## Setting the mean nearest-neighbour distance of Cu2O (Pn-3m) by thickness of a film with (111) faces

Calculations with r2SCAN in VASP 6.6.1 determine at which thickness of a film with (111) faces the mean nearest-neighbour distance of Cu2O (Pn-3m) reaches 1.8384 Å, to within 0.0002 Å. Calculations are available only at 4.8, 7.2, 9.7 and 12.1 Å.

Starting at 12.1 Å, the value is 1.8392 Å. The opening run, at an extreme setting, gave too high a value. That leaves settings on a single side. Next is 7.2 Å, with a result of 1.8385 Å. That result meets the target of 1.8384 Å within the tolerance. The search stops after two runs.